Which of 8 crystals of space group Pmn2_1 that contain selenium has a bulk modulus of 46.4 GPa, within 4.0 GPa? The bulk modulus is calculated with PBEsol in GPAW, one candidate at a time.

Values of the formation energy are available for all candidates from earlier calculations. They are set out in the following table.

<table>
<tr><th>candidate</th><th>formation energy (eV/atom)</th></tr>
<tr><td>FeTeSe</td><td>-0.35</td></tr>
<tr><td>AlInSe2</td><td>-0.54</td></tr>
<tr><td>Pb2SeS</td><td>-0.53</td></tr>
<tr><td>OsTeSe</td><td>-0.15</td></tr>
<tr><td>RuTeSe</td><td>-0.40</td></tr>
<tr><td>CdPbSe2</td><td>-0.46</td></tr>
<tr><td>GaInSe2</td><td>-0.47</td></tr>
<tr><td>GaInSeS</td><td>-0.51</td></tr>
</table>

The choice is guided by earlier results for crystals of space group Pmn2_1 that contain selenium, in which the bulk modulus is mostly higher where the formation energy is higher.

Starting with GaInSe2, the result is 35.1 GPa.

Too low a value calls for a higher formation energy, and CdPbSe2, with -0.46 eV/atom, is calculated next, yielding 46.8 GPa.

The search is ended here, since this crystal is the one sought. It was found after two runs.